The workflow varies the pressure for Mg2ZnCdO4 (R-3m). It stops when the calculated minimum direct gap is within 0.02 eV of 2.42 eV. All runs use N12 in VASP. The available settings are limited to 0, 5, 10 and 15 GPa.

The first run is at 5 GPa. It gives 2.19 eV. The value is too low. One run is not enough to know which way to go. A second run at 0 GPa provides this. It gives 2.05 eV.

A linear estimate from the last two runs puts the target near 13.2 GPa. The closest setting that can be used is 15 GPa. It gives 2.43 eV. This meets the tolerance. The workflow ends the search.